**On the pressure required for a prescribed band gap of TaNbO5 (Cmcm)**

At which pressure does the band gap of TaNbO5 (Cmcm) attain 3.42 eV, within a tolerance of 0.06 eV? This question is addressed by HSE06@PBE calculations in GPAW. All calculations were performed on structures previously relaxed at the PBE level. Runs could be performed exclusively at 0, 2, 4 and 8 GPa, and no intermediate settings were considered.

The search starts at 0 GPa and returns 3.15 eV. A result that is too low at the outermost setting leaves only one direction open. The subsequent run therefore used 2 GPa, for which the value was 3.25 eV. A linear estimate based on the last two runs places the target near 5.4 GPa. The closest available setting is 4 GPa, which yields 3.45 eV. The result agrees with the target of 3.42 eV within the tolerance, which concludes the search.